## Which strain along [001] under uniaxial stress gives Si2Ge (I-4m2) the maximum zone-centre phonon frequency without LO shift we want?

The goal is to find the strain along [001] under uniaxial stress that brings the maximum zone-centre phonon frequency without LO shift of Si2Ge (I-4m2) to 474 cm⁻¹, with a tolerance of 1 cm⁻¹. Each run is a PBE calculation in VASP. The settings you can choose from are -2, -1, 0, +1 and +2 %, and nothing in between can be run.

The calculation at 0 % comes out at 468 cm⁻¹.

Too low so far. Since one run says nothing about the direction, we add a run at −2 %. It gives 474 cm⁻¹.

This lies within the tolerance of the target, so no further runs are needed.